Search over 11 crystals that contain oxygen for a density of 7.955 g/cm³, within 0.100 g/cm³. One r2SCAN calculation per candidate, run in VASP. The mean atomic mass is already known for every candidate:

```
candidate          structure  mean atomic mass (u)
GaCuSiSnO6                R3                    38
TiNbO4                  Pmma                    34
Ge3SnO7                   C2                    41
Sr2ZrTiO6               Pmm2                    41
TiZnO3      cubic perovskite                    32
RbSn2P3O12               R-3                    34
CaTeO4                  Cmcm                    39
LuScO3                   R3m                    54
K3Ta3B2O12             P-62m                    44
SrTaO3                I4/mcm                    63
Sr2TiVO6              P4/mmm                    37
```

In earlier results for crystals that contain oxygen, mean atomic mass and density mostly rise together: a higher mean atomic mass goes with a higher density. The next candidate is chosen on that basis. Starting with RbSn2P3O12: 4.176 g/cm³. The result is too low. Moving to a higher mean atomic mass, SrTaO3 at 63 u gives 8.004 g/cm³. This crystal meets the target within the tolerance. The search stops here.